The aim is to find the share of As replaced by P at which AlInAs2 (P-4m2) has a band gap of 0.6 eV (within 0.1 eV), using PBEsol calculations carried out with GPAW. Runs are restricted to 0, 25, 50, 75 and 100 %.

Starting at 100 %, the calculation yields 1.5 eV. Here the opening run sat at a limit of the range and came out too high. The search therefore turns to the remaining side, where 75 % gives 1.3 eV. Still short of the target, the search continues further on at 50 %, where the result is 1.0 eV. Joining the last two runs by a straight line gives an estimate of about 17 %, and the closest setting that can be used, 25 %, gives 0.9 eV. The last step went in the right direction but not far enough, so the next run is at 0 %, which gives 0.6 eV. That is close enough to 0.6 eV, and the search concludes after five runs.